Reaching a target volume per atom in GeSb2Te4 (R-3m) through the strain along [1-100] under uniaxial stress

Runs with LDA in CP2K were used to locate the strain along [1-100] under uniaxial stress at which the volume per atom of GeSb2Te4 (R-3m) equals 28.82 Å³ to within 0.01 Å³. Calculations can only be done at -1, 0, +1 and +2 %.

I started at 0 %, which gives 28.75 Å³.

So far the value is too low. The next setting follows from the fact that stretching a crystal usually gives it more volume, which points to +1 %. Its result is 28.81 Å³. This is close enough to 28.82 Å³, and the search ends after two runs.